A search of crystals of space group Cm that contain nitrogen for a given estimated Vickers hardness

Task: find which of 8 crystals of space group Cm that contain nitrogen has an estimated Vickers hardness of 33.54 GPa, within 0.90 GPa. Estimated Vickers hardness is calculated one candidate at a time with PBEsol in Quantum ESPRESSO.

For each candidate, the bulk modulus is available from earlier calculations. The values are as follows.

| candidate | bulk modulus (GPa) |
|---|---|
| B2PN | 228 |
| AlGaInN3 | 173 |
| GaInN2 | 158 |
| AlGa2P2N | 105 |
| GaAlN2 | 196 |
| AlB3N4 | 307 |
| B4PN3 | 284 |
| AlBN2 | 262 |

For crystals of space group Cm that contain nitrogen, earlier results link a higher bulk modulus to a higher estimated Vickers hardness in most cases. This trend guides which candidate comes next.

The first candidate is AlBN2, with an estimated Vickers hardness of 24.92 GPa. AlB3N4 follows, chosen for its higher bulk modulus of 307 GPa. Result: 33.29 GPa. This is close enough to 33.54 GPa. The crystal sought has been found after two runs.